Screening of point defects in crystals that contain sulfur for a target change in volume per atom

The task is to find, among 10 point defects in crystals that contain sulfur, one whose change in volume per atom equals -0.4 % within 0.1 %. Each candidate is calculated in turn with the unnamed plane-wave code at the PBE+D3(BJ) level.

The distance to the site's neighbours of each candidate is known from earlier calculations and is listed in the following table.

<table>
<tr><th>candidate</th><th>crystal structure</th><th>defect</th><th>mean distance to neighbours (Å)</th></tr>
<tr><td>NbWMo2S8</td><td>Cm</td><td>P-doped, cell of 24 atoms</td><td>2.433</td></tr>
<tr><td>MoS2</td><td>P6_3/mmc</td><td>W-doped, +0.75% biaxial strain in the (0001) plane, cell of 24 atoms</td><td>2.405</td></tr>
<tr><td>MoSeS</td><td>Cm</td><td>Bi-doped, cell of 24 atoms</td><td>2.720</td></tr>
<tr><td>TaMoTeS3</td><td>P3m1</td><td>V-doped, cell of 24 atoms</td><td>2.404</td></tr>
<tr><td>Nb2WMoS8</td><td>Pmm2</td><td>P-doped, cell of 24 atoms</td><td>2.439</td></tr>
<tr><td>ReMoSe2S2</td><td>Cm</td><td>N-doped, cell of 24 atoms</td><td>2.015</td></tr>
<tr><td>NbWS4</td><td>P-6m2</td><td>25% Cl, +3% biaxial strain in the (0001) plane</td><td>2.574</td></tr>
<tr><td>TiTaMo2S8</td><td>Pmm2</td><td>As-doped, cell of 48 atoms</td><td>2.733</td></tr>
<tr><td>SnSeS</td><td>P3m1</td><td>Cl-doped, −1.2% biaxial strain in the (0001) plane, cell of 27 atoms</td><td>2.775</td></tr>
<tr><td>ZrTiSe2S2</td><td>P3m1</td><td>As-doped, cell of 24 atoms</td><td>2.543</td></tr>
</table>

For point defects in crystals that contain sulfur, a larger change in volume per atom has mostly been found together with a larger distance to the site's neighbours in earlier results, and candidates are chosen on this basis.

For P-doped Nb2WMoS8, the first candidate, a change in volume per atom of -0.7 % is calculated.

Since the result is too low, a larger distance to the site's neighbours is required. The candidate As-doped ZrTiSe2S2 (2.543 Å) gives -0.3 %.

As-doped ZrTiSe2S2 meets the target with -0.3 %, after two runs.